Which of the crystals that contain tin has the mean nearest-neighbour distance we want

The question was which of 15 crystals that contain tin comes to a mean nearest-neighbour distance of 2.3052 Å, within 0.0300 Å. I calculated the mean nearest-neighbour distance one candidate at a time with PBEsol in GPAW. Below is a table of the candidates with their mean atomic mass, known in advance.

<table>
<tr><th>candidate</th><th>structure</th><th>mean atomic mass (u)</th></tr>
<tr><td>MnNi6Sn</td><td>Fm-3m</td><td>66</td></tr>
<tr><td>ZrSnO3</td><td>cubic perovskite</td><td>52</td></tr>
<tr><td>BaSnCO</td><td>P3m1</td><td>71</td></tr>
<tr><td>Si11Sn</td><td>P3m1</td><td>36</td></tr>
<tr><td>RuSnS4</td><td>Cmmm</td><td>58</td></tr>
<tr><td>Mg2Ge3Sn3O8</td><td>Pm</td><td>47</td></tr>
<tr><td>HfGe2Sn</td><td>P-4m2</td><td>111</td></tr>
<tr><td>CdCu2SnTeSe3</td><td>Cm</td><td>90</td></tr>
<tr><td>WSnTeSe3</td><td>C2/m</td><td>111</td></tr>
<tr><td>Ge2SnPbSe2S2</td><td>P1</td><td>87</td></tr>
<tr><td>ZrHfSn2O8</td><td>P-1</td><td>53</td></tr>
<tr><td>TaPt2SnTe8</td><td>P2/m</td><td>143</td></tr>
<tr><td>Li3Sn2Bi2</td><td>C2/m</td><td>97</td></tr>
<tr><td>Si3SnC4</td><td>P3m1</td><td>31</td></tr>
<tr><td>ZnHgSnSeS3</td><td>P1</td><td>80</td></tr>
</table>

The choice was guided by earlier results for crystals that contain tin, where those with a higher mean atomic mass mostly also have a larger mean nearest-neighbour distance.

1. To begin with I took Mg2Ge3Sn3O8, which gave 2.0157 Å.
2. That is too low, so next I took a crystal with a higher mean atomic mass: ZnHgSnSeS3, whose mean atomic mass is 80 u. It gave 2.3883 Å.
3. The last two results, joined by a straight line, point to a mean atomic mass of about 73 u. Among the remaining crystals BaSnCO is closest, with 71 u, and it gave 2.2235 Å.

After three runs, the search has come up empty. Going by the results so far and the rule we used to pick candidates, the crystal we want should have a mean atomic mass between 71 u and 80 u, but none of the untried candidates falls in that range. The closest we got was BaSnCO's, at 2.2235 Å.